## Tuning the minimum direct gap of WS2 (R3m) by strain along [0001] under uniaxial stress

To find the strain along [0001] under uniaxial stress at which the minimum direct gap of WS2 (R3m) comes to 2.182 eV within 0.010 eV, we ran GFN1-xTB calculations in tblite. Runs were only possible at -1, 0, +1 and +2 %.

A first run was made at 0 % and gave 2.159 eV. Too low. With only one point the direction was unclear, so we ran a second calculation at +1 %, which gave 2.210 eV. We found no setting that hit 2.182 eV within the tolerance. The neighbouring settings 0 % and +1 % fell on either side of it, and the closer result came from 0 %, at 2.159 eV. A straight line through both results crossed the target near +0.5 %.